### Control of the lattice parameter a of Ge7Sn (Amm2) by the share of Ge replaced by As

The lattice parameter a of Ge7Sn (Amm2) should reach 4.1906 Å, within 0.0040 Å. The share of Ge replaced by As needed for this is found from PBE calculations in CP2K. Calculations are available only at the following settings: 0, 3.57, 7.14 and 14.29 %.

A first run is made at 0 %. It gives 4.1753 Å. Since the first run sat at the edge of the available settings and fell short, the next run uses 3.57 % from the remaining side. The result is 4.1918 Å. This is within the tolerance, which ends the search after two runs.